The task is to find the biaxial strain in the (0001) plane that brings the Fermi velocity of TiTaN2 (P3m1) to 2.78 ×10⁵ m/s. A deviation of up to 0.01 ×10⁵ m/s is accepted. We use PBE in VASP. A separate relaxation with r2SCAN gave the crystal structures used here. The available settings are 0, +0.8, +1.6 and +2.4 %. No others can be used.

At +2.4 %, the first run yields 2.97 ×10⁵ m/s. The search started from an extreme setting. That run gave a value that was too high. All remaining settings therefore lie on one side. The next choice was +0.8 %, which gave 2.78 ×10⁵ m/s. This is within the tolerance, and the search ends.